## The band gap of crystals of space group R3 that contain oxygen and the closest match to a target

The task is to find, among 12 crystals of space group R3 that contain oxygen, one with a band gap of 2.664 eV within 0.200 eV. Candidates are calculated one by one with PBE in the unnamed plane-wave code.

The mean atomic mass of each candidate is already known:

```
candidate,mean atomic mass (u)
LuSc3Al2Ga2O12,34.8
FeCuSn2O6,45.3
TiNbMn2O6,34.7
YIn3O6,52.9
GdGa3O6,46.2
Zn4SiGeSn2O12,39.6
Li7TaO6,23.3
ScAl3O6,22.2
Mg4SiGeSn2O12,31.4
Li2TaPO6,32.2
LiNb2HO6,29.0
Sc2AlBiO6,42.2
```

Earlier results for crystals of space group R3 that contain oxygen show that those with a higher mean atomic mass mostly have a smaller band gap. This guides the choice among the candidates.

1. The first candidate is TiNbMn2O6, with a band gap of 0.000 eV.
2. Since the value lies below the target, Li7TaO6 is chosen next for its lower mean atomic mass of 23.3 u. It yields 4.442 eV.
3. The last two results, joined by a straight line, call for a mean atomic mass near 27.9 u. Among those left, LiNb2HO6 (29.0 u) is closest. It gives 3.077 eV.
4. Drawing a straight line through the last two results gives a mean atomic mass of about 30.7 u. Mg4SiGeSn2O12, with 31.4 u, lies nearest and yields 2.610 eV.

This is the crystal that was looked for, and the search stops here.